The task was to find the share of In replaced by Al that brought the lattice parameter a of Sc3In2N5 (I4/mmm) to 3.1444 Å, within 0.0070 Å. Each run was a PET-OMat-S calculation done in UPET. We restricted ourselves to 0, 25, 50, 75 and 100 %, because no calculations could be carried out at any other setting.

We began with a run at 100 %, which gave 3.1043 Å. We had started at one end of the range, and the result there was already too low. Because no setting lay further out on that side, the search could only continue in the other direction. The next run used 75 % and returned 3.1422 Å. This was within the tolerance, so the search stopped here.